For CaCuSnO4 (I4mm), the aim is to find the pressure at which the lattice parameter c comes to 11.39 Å within 0.01 Å. Calculations with PBEsol, carried out in SIESTA, settle the matter. It should be kept in mind that the available settings are restricted to 0, 1.5, 3 and 6 GPa, and no calculation can be performed between or beyond them.

At 0 GPa, the starting point, the result is 11.53 Å.

It is known that pressure usually shortens the lattice parameters. With the current value too high, this fixes the side on which the search must continue, and the run with 3 GPa returned 11.39 Å.

The value is within the tolerance, so the search stops at this point.